The question here is which pressure gives CoNiPt2Si2 (R3m) a density of 11.7 g/cm³, within 0.1 g/cm³, and we settled it with PBEsol calculations in SIESTA. Calculations are available only at 0, 3, 6 and 12 GPa, so the answer is limited to these settings.

Starting at 6 GPa, we obtain 11.4 g/cm³.

So far the result is too low. Because pressure raises the density, the search continued with 12 GPa and obtained 11.7 g/cm³. The target, 11.7 g/cm³, is thus reached within the tolerance after two runs, and the search ends.